**Mg3ZnS4 (Pm-3m): setting the density by way of the biaxial strain in the (001) plane**

We want the biaxial strain in the (001) plane at which Mg3ZnS4 (Pm-3m) has a density of 3.326 g/cm³, give or take 0.005 g/cm³. To find it we run PBEsol calculations with VASP. Now, runs can be done at -2.25, -1.5, -0.75 and 0 %, but not at any other setting.

Our opening run at 0 % yields 3.259 g/cm³.

The value so far is too low, and since stretching a crystal usually lowers its density, the next setting to try is -1.5 %, which gives 3.329 g/cm³. That result is within the tolerance, and the search ends.